Screening crystals of four elements by minimum direct gap

This part looks for a crystal among 12 crystals of four elements whose minimum direct gap is 4.328 eV, with a tolerance of 0.100 eV. Candidates are calculated one after the other with PBE, using VASP.

The table below lists the mean nearest-neighbour distance of each candidate, taken from earlier calculations.

| candidate | mean nearest-neighbour distance (Å) |
|---|---|
| Ba2ScTaO6 (Pmm2) | 2.174 |
| NaLiNb2O6 (Cmmm) | 2.082 |
| GePb5Se2S4 (C2/m) | 2.917 |
| La2SiGeO7 (Cm) | 1.826 |
| ZrTiPb2O6 (R3m) | 2.067 |
| BaCu2SnSe4 (Ama2) | 2.595 |
| Ba3ZnP2S (P4/mmm) | 2.751 |
| RbCaIBr2 (Pmma) | 3.082 |
| Al2Ga2SbAs3 (Cm) | 2.506 |
| Mg2NbAlS6 (R3) | 2.387 |
| ZrTi2GeO8 (Imm2) | 1.949 |
| Ba2TaBiO6 (I4/m) | 2.208 |

Among crystals of four elements, the minimum direct gap has mostly been found to decrease as the mean nearest-neighbour distance becomes larger in earlier results, so this helped decide which candidate to try next.

GePb5Se2S4 is calculated first, with a result of 0.384 eV.

The result lies below the target, so La2SiGeO7 is tried next, as its mean nearest-neighbour distance is smaller (1.826 Å). It gives 4.299 eV.

The result is within the tolerance, which means this crystal is the answer, found after two runs.